# Finding the right shear strain between [0001] and [1-100] for a chosen minimum direct gap in ZnS (P6_3mc)

Calculations with PBEsol, run in GPAW, are used here to find the shear strain between [0001] and [1-100] that brings the minimum direct gap of ZnS (P6_3mc) to 2.06 eV within 0.01 eV. Not every setting is open to calculation. Runs can be carried out at 0, +1.8, +3.6 and +5.4 % only.

To begin with, a calculation at 0 % yields 2.12 eV. With the first run at a limit of the range and its value too high, the remaining candidates all lie on one side. Trying +1.8 % next gives 2.10 eV. By a linear estimate from the last two runs, the target lies near +5.4 %. The run at +5.4 %, the nearest setting available, gives 2.01 eV. A linear estimate puts the target at about +3.4 %. With +3.6 % as the closest available setting, the calculation returns 2.06 eV. This lands close enough to the target of 2.06 eV, and the search stops there.

Here are all of those runs side by side, in the order in which they were carried out.

```
strain (%),minimum direct gap (eV)
0,2.12
1.8,2.10
5.4,2.01
3.6,2.06
```